# Adjusting the pressure to obtain the required lattice parameter a in YB6 (Pm-3m)

This section determines, by AM05 calculations in VASP 6.6.1, the pressure that brings the lattice parameter a of YB6 (Pm-3m) to 4.060 Å with a tolerance of 0.003 Å. It should be borne in mind that the workflow permits runs at 0, 2.5, 5, 7.5 and 10 GPa alone.

The search begins at 0 GPa, where the value is 4.077 Å. The value so far is too high. Since pressure usually shortens the lattice parameters, the next setting lies on the side this indicates, and 2.5 GPa gives 4.059 Å. This run, at 2.5 GPa, gives 4.059 Å, which is close enough to 4.060 Å. The search took two runs.